Among 15 crystals that contain gallium, we seek one with a formation energy of -0.41 eV/atom, allowing a deviation of 0.04 eV/atom. Each candidate is calculated separately with PBE, using VASP. Earlier calculations supply the mean nearest-neighbour distance of the candidates, and the table below gathers these values.

```
candidate            mean nearest-neighbour distance (Å)
Al2Ga3InP3N3 (P31m)                               2.0986
GaInAsP (Cm)                                      2.4893
ScAl2Ga2N5 (C2/m)                                 2.0604
Ga7SbAs7P (Cm)                                    2.4805
AlGa4Sb2P3 (Cm)                                   2.4404
Al3Ga4As4P3 (R3m)                                 2.4201
Al3GaB2As6 (Cm)                                   2.2526
Al5GaN6 (P3m1)                                    1.9108
GaIn5AsN5 (Cm)                                    2.1451
Ga4Sb3As (P3m1)                                   2.6123
Sc2GaIn2N5 (R3m)                                  2.2552
Al2Ga2AsN3 (P3m1)                                 1.9927
RbGaSiO4 (P6_3)                                   1.8734
ScAl2GaN4 (P4mm)                                  2.0217
EuGaRu2As (I4mm)                                  2.6120
```

In earlier results for crystals that contain gallium, a higher formation energy mostly appears together with a larger mean nearest-neighbour distance, and the search used this relation to decide which candidates to calculate.

The search begins with AlGa4Sb2P3, and the calculation gives -0.30 eV/atom. The result is too high. A crystal with a smaller mean nearest-neighbour distance is chosen next, namely Al3Ga4As4P3, with 2.4201 Å, and the calculation gives -0.44 eV/atom. That result matches the target of -0.41 eV/atom, so this crystal is the one that was sought.